For HfWN2 (P-6m2), the pressure is to be found at which the mean nearest-neighbour distance equals 2.180 Å to within 0.001 Å. The question is answered by calculations with SevenNet-0, using SevenNet. No settings other than 0, 2, 4 and 8 GPa were considered in the calculations.

At 0 GPa, the first run yields 2.190 Å.

The next run used 2 GPa, which gave 2.185 Å. This setting was chosen on the side indicated by physics, since pressure usually brings the atoms closer together and the preceding value was too high.

A straight line through the last two runs reaches the target at about 4.0 GPa. The nearest available setting is 4 GPa, which gives 2.180 Å.

The deviation from the target is within the tolerance. The search was therefore closed.